Search among crystals of space group Amm2 for a specified effective hole mass

A crystal with an effective hole mass of 1.6 mₑ, within 0.1 mₑ, was searched for among 12 crystals of space group Amm2. To this end, the effective hole mass was computed with VASP, using PBEsol, for one candidate at a time. Prior to these calculations, all structures were relaxed at the PBE level. Below, the minimum direct gap known from earlier calculations is tabulated for each of the candidates.

```
candidate     minimum direct gap (eV)
MgV2SiO8                        0.776
Ga4Au4TeSe6S                    0.593
MgZnSi4O10                      4.211
MgZr4ZnO10                      4.348
Ba3ZrSnPbO9                     0.996
Ga4Tl4TeSe6S                    0.519
K5LiS6                          1.657
KTi2BiO6                        2.942
Ba2CaTi3O9                      2.657
MgV2GeO8                        0.736
Ga4AsP3                         1.037
Al4AsP3                         1.347
```

Candidates were selected with the help of earlier results for crystals of space group Amm2, which show that a larger minimum direct gap mostly coincides with a larger effective hole mass.

A value of 2.5 mₑ was obtained for the first candidate, MgV2SiO8. A crystal with a smaller minimum direct gap was required, since the result was too high. For Ga4Tl4TeSe6S, with 0.519 eV, the calculation yielded 0.7 mₑ. Fitting a straight line to the last two results pointed to a minimum direct gap of about 0.647 eV. Next was Ga4Au4TeSe6S, with 0.593 eV, the nearest available. Result: 0.6 mₑ. Contrary to expectation, the value obtained for Ga4Au4TeSe6S lies further from the target, showing that the minimum direct gap alone does not govern the outcome. The search was continued. As the value was too low, MgV2GeO8 was taken next because of its larger minimum direct gap of 0.736 eV. A value of 1.6 mₑ was obtained. This crystal is therefore the one that was sought, and the search was ended.